Finding the right pressure for the lattice parameter c of AsCl3 (R-3)

We looked for the pressure that brings the lattice parameter c of AsCl3 (R-3) to 17.41 Å, with a tolerance of 0.10 Å, using HSE06+D3 in VASP. The calculations could be done at 0, 1.5, 3 and 6 GPa only.

The first run, at 3 GPa, gives 18.29 Å. Since pressure usually shortens the lattice parameters and our value was too high, it made sense to try 6 GPa next. That run gave 17.41 Å. This meets the target of 17.41 Å within the tolerance, which ends the search.